We want to know at which biaxial strain in the (10-10) plane the mean nearest-neighbour distance of Co3Sn2S2 (R-3m) comes to 2.307 Å, allowing a deviation of 0.001 Å. Calculations with PET-OMat-S in UPET give the answer. Calculations are available at -1.5, -1, -0.5 and 0 % and at no other settings.

As a starting point, we take 0 %. The result is 2.311 Å.

To correct a value that is too high, we use the fact that stretching a crystal usually moves its atoms apart. This leads to -1 %, and the run gives 2.300 Å.

If we draw a straight line through the last two results, it meets the target at roughly -0.36 %. We use the closest setting, -0.5 %, and obtain 2.305 Å.

Neither -0.5 % nor 0 % gives a result within the tolerance, although 2.307 Å lies between their results and no setting exists between them. Of the two, -0.5 % is closer, with 2.305 Å. If we draw a straight line between the two results, it meets the target at about -0.33 %.